Our goal here: a volume per atom of 14.69 Å³ for In4SeSO4 (P-6m2), within 0.02 Å³, by choosing the right biaxial strain in the (0001) plane. All runs are done with LDA in VASP. Runs can only be done at the following settings: -1, -0.5, 0, +0.5 and +1 %.

The first setting is +1 %, which gives 15.01 Å³. It helps to remember that stretching a crystal usually gives it more volume. Our value is too high, so +0.5 % is the next setting on the right side, and it gives 14.93 Å³. The linear estimate from the last two runs is about −1.00 %. At −1 %, the nearest available setting, we get 14.70 Å³. That is close enough to 14.69 Å³, and the search ends after three runs.